Among 11 crystals of space group C222, which one has a formation energy of −3.094 eV/atom, within 0.030 eV/atom? To answer this, we calculate the formation energy with PBEsol in the unnamed plane-wave code, one candidate after another.

The volume per atom of each candidate is known from earlier calculations. The values are listed below.

| candidate | volume per atom (Å³) |
|---|---|
| AuSn2Bi2 | 27.133 |
| Hf2TiVO8 | 12.445 |
| AlGaInP3 | 21.879 |
| Na4Au3PdPb4 | 23.381 |
| TiVSi3Ge | 13.514 |
| Ti2MoSi6 | 13.568 |
| Cd4AuPd3Pb4 | 21.559 |
| Mg12Co5Ni | 16.606 |
| GaAlSb2 | 22.859 |
| Zn3CdAs8 | 21.695 |
| Al2Ga4As5P | 22.277 |

The choice is guided by a trend. For crystals of space group C222, those with a larger volume per atom mostly show a higher formation energy.

1. A first calculation, for Na4Au3PdPb4, gives a formation energy of −0.229 eV/atom.
2. Too high. We move to a smaller volume per atom and select Hf2TiVO8, with 12.445 Å³. There the value is −3.083 eV/atom.

The result matches the target of −3.094 eV/atom. This crystal is the one sought.